This section describes a search among 13 crystals of three elements for a density of 8.7 g/cm³ (tolerance 0.2 g/cm³). Candidates were calculated sequentially with PBEsol in the unnamed plane-wave code. The mean atomic mass of each candidate is already known and is listed below.

```
candidate,structure,mean atomic mass (u)
Nb2GaC,R-3m,67
Ga2CO,R3m,42
NbAl4Ru5,P4/m,71
YAlO3,P6_3/mmc,33
In2Pb3O6,I4/mmm,86
ZrTi3C4,Cmmm,35
In3Au2Sn,R3m,143
NiAuF6,P-3,46
GaIn5P6,P31m,69
VSnO4,Cmmm,39
V3Mn3Si2,Pm,47
Ni3Pd3C2,C2,65
VAsBr,Cmmm,69
```

Earlier results for crystals of three elements show that those with a higher mean atomic mass mostly have a higher density, and this trend was used to guide the choice of candidates. The calculation for YAlO3, the first candidate, gives 4.7 g/cm³. Being below the target, this result points to a higher mean atomic mass. In2Pb3O6, with 86 u, was therefore calculated next and gives 9.0 g/cm³. Joining the last two points by a straight line suggests a mean atomic mass of roughly 82 u. We therefore calculated NbAl4Ru5 (71 u), the closest of those left, obtaining 8.6 g/cm³. This crystal meets the requirement, and no further candidates were examined.